At which thickness of a film with (11-20) faces does TaCu (R-3m) attain a mean nearest-neighbour distance of 2.6299 Å, to within 0.0010 Å? This was determined from MACE-MPA-0 calculations performed with MACE. Calculations are available only at the following settings: 5.5, 6.9, 8.3 and 9.7 Å.

The first setting, 9.7 Å, gives a value of 2.6547 Å.

Since the initial calculation was performed at the extreme setting and already exceeded the target, the search could continue in one direction only. The setting 8.3 Å was examined next and yielded 2.6412 Å.

The previous change moved the value toward the target without reaching it. Proceeding further, to 6.9 Å, yields 2.6383 Å.

Since the last step was in the correct direction but insufficient, we continued to 5.5 Å, which gives 2.6304 Å.

With the target of 2.6299 Å reproduced within the tolerance, the search is complete.